Which of these 14 crystals that contain silicon has a maximum zone-centre phonon frequency without LO shift of 198.67 cm⁻¹, within 40.00 cm⁻¹? To find out, I calculate the maximum zone-centre phonon frequency without LO shift for one candidate at a time with SevenNet-l3i5 in SevenNet 0.13.0. For reference, these are the mean nearest-neighbour distances of the candidates, known from earlier calculations:

| candidate | mean nearest-neighbour distance (Å) |
|---|---|
| TiTaNbSi6 (P2) | 2.5644 |
| Si5Sn7 (P3m1) | 2.6277 |
| SiCO4 (F-43m) | 1.4071 |
| W2MoSi5Ge (Cm) | 2.6232 |
| HfTiSi3Ge (C2) | 2.6285 |
| Si3CO8 (P3m1) | 1.5051 |
| Ni5SiAs (P4/mmm) | 2.4086 |
| WSiC2 (Pm) | 1.9133 |
| HfTaNbSi3 (I4mm) | 2.5802 |
| Ru5Si4Ge (R-3m) | 2.5165 |
| Ir3Si (Cu3Au type) | 2.7064 |
| Si5Sn (Cmc2_1) | 2.4034 |
| Ir2SiGe (P2_1) | 2.3915 |
| HfTi2WSi4 (Pm) | 2.5044 |

What helps here is that, for crystals that contain silicon, earlier results show a larger mean nearest-neighbour distance mostly going with a lower maximum zone-centre phonon frequency without LO shift. I picked candidates on that basis. First came SiCO4. Its maximum zone-centre phonon frequency without LO shift came out at 1294.27 cm⁻¹. Too high, so the search moved to a larger mean nearest-neighbour distance. The next candidate, Ir3Si with 2.7064 Å, gave 172.16 cm⁻¹. That matches the target of 198.67 cm⁻¹ within the tolerance, so this is the crystal I was looking for. It took two runs to find it.